Calculations with CHGNet 0.3.0+D3(BJ) in the chgnet package determine at which biaxial strain in the (0001) plane the density of GaSe (P6_3mc) comes to 5.16 g/cm³ within 0.01 g/cm³. The available settings are limited to -2.4, -1.2, 0, +1.2 and +2.4 %.

A first run at −1.2 % gives a value of 5.25 g/cm³. So far the result is too high. From physics, stretching a crystal usually lowers its density. This points to +1.2 %, and the run gives 5.12 g/cm³. The last two runs define a straight line that meets the target at about +0.5 %. We therefore calculate at 0 %, the nearest option, which gives 5.18 g/cm³. None of the available settings gives a result within the tolerance. The results for the neighbours 0 % and +1.2 % enclose the target of 5.16 g/cm³, and 0 % lies nearest with 5.18 g/cm³. Interpolating linearly between them gives roughly +0.4 % for the target.